In this part we want to find which of 12 crystals of space group I-4m2 has a minimum optical phonon frequency of 42.0 cm⁻¹, within 5.0 cm⁻¹. The minimum optical phonon frequency is calculated for one candidate at a time with PET-OMat-S in UPET 0.3.1. Here are the bulk moduli of all the candidates, as found in earlier calculations.

| candidate | bulk modulus (GPa) |
|---|---|
| Ge2SnPb2C | 49.43 |
| NbSi2C3 | 190.97 |
| Al3Ga2SbAs4 | 59.72 |
| Mg3Se2S | 47.95 |
| HfTiCoSi2 | 158.78 |
| HfNiRuSi2 | 186.41 |
| Li2FeCuO4 | 130.90 |
| In5Sb3As2 | 41.67 |
| Al2CuAsSe2 | 65.10 |
| Zn2HgSe2S | 54.04 |
| AlGa2Sb3 | 47.24 |
| CeFeRuP2 | 123.53 |

Previous results for crystals of space group I-4m2 suggest that the bulk modulus and the minimum optical phonon frequency tend to rise together: a higher bulk modulus mostly means a higher minimum optical phonon frequency. We let this guide our choice.

1. The first candidate is HfNiRuSi2, and its minimum optical phonon frequency comes out as 102.1 cm⁻¹.
2. This is too high, so next we tried a crystal with a lower bulk modulus: CeFeRuP2, whose bulk modulus is 123.53 GPa. It gives 125.5 cm⁻¹.
3. The result for CeFeRuP2 is further from the target than before, which the rule of thumb did not predict. The bulk modulus is only part of the story, and the search goes on. Because the value exceeds the target, In5Sb3As2 is tried next, since its bulk modulus of 41.67 GPa is lower. It returns 32.9 cm⁻¹.
4. A linear estimate based on the last two results gives a bulk modulus of about 49.71 GPa. Of the remaining crystals, Ge2SnPb2C is closest at 49.43 GPa, and its result is 40.4 cm⁻¹.

This crystal fits the target of 42.0 cm⁻¹, and the search ends after four runs.